A search was undertaken among 15 crystals that contain ruthenium for a longitudinal speed of sound of 6.17 km/s, within 0.08 km/s. Candidates are treated individually, with MACE-MPA-0 in MACE.

The table below gives the known mean atomic mass for every candidate.

| candidate | mean atomic mass (u) |
|---|---|
| Sr2TiRuO6 (Fm-3m) | 42.02 |
| Al2CoCuRu2 (Cmmm) | 63.10 |
| CoRu (P2/m) | 80.00 |
| Al3NiRhRu (P4mm) | 57.27 |
| TiRu (CsCl type) | 74.47 |
| NbIrRu2O8 (Imm2) | 51.27 |
| BaSrZrRuO6 (Cm) | 51.32 |
| Ni3RuSi2Ge2 (Pm) | 59.82 |
| Ti3Nb2Ru5 (P2/m) | 83.48 |
| TiIrRuW (P4mm) | 131.25 |
| VRuN2 (P-6m2) | 45.01 |
| V6RuGe (Pm-3) | 59.92 |
| GaRu2P (P2_1) | 75.71 |
| HfRuSi (half-Heusler) | 102.55 |
| NiPtRu2 (Pmmm) | 113.98 |

Earlier results for crystals that contain ruthenium show that those with a higher mean atomic mass mostly have a lower longitudinal speed of sound, and this guides the choice of candidates.

The search started from NbIrRu2O8, for which the calculated longitudinal speed of sound is 6.52 km/s. As the value is too high, the search moved to a higher mean atomic mass, taking Al2CoCuRu2 (63.10 u). The outcome was 6.12 km/s. This identifies the crystal sought, and no further candidates need to be examined.